## Which biaxial strain in the (10-10) plane brings AlN (wurtzite) to the desired volume per atom

For AlN (wurtzite), the aim was to find the biaxial strain in the (10-10) plane at which the volume per atom reaches 10.174 Å³, to within 0.020 Å³. The calculations were made with PET-MAD-S 1.6 in UPET. Please keep in mind that the runs are restricted to -2.4, -1.6, -0.8 and 0 %.

At 0 %, the first calculation gave 10.407 Å³.

With the result too high, I relied on the fact that stretching a crystal usually gives it more volume. That points towards -0.8 %, which gave 10.290 Å³.

A linear estimate from the last two runs places the target at about -1.59 %. I ran the nearest available setting, -1.6 %, and obtained 10.174 Å³.

With this result the target is met within the tolerance, after three runs.